**Tuning the strain normal to the plane of MgZnSe2 (Cm) by changing the biaxial strain in the (100) plane**

We searched for the biaxial strain in the (100) plane at which MgZnSe2 (Cm) had a strain normal to the plane of -0.749 %, allowing a deviation of 0.100 %. All runs used r2SCAN in VASP. We could only run calculations at -1.6, -0.8, +0.8 and +1.6 %, so we limited the search to these settings.

At +1.6 %, the first calculation gave -1.466 %.
At this point the value was too low. We knew that a crystal that is stretched in a plane usually gets thinner across it, so we chose +0.8 % as the next setting, on the side that this pointed to. It gave -0.745 %.
This met the target of -0.749 % within the tolerance, so we stopped.
By interpolating between the runs, we found that the value would be exactly -0.749 % at about +0.804 %.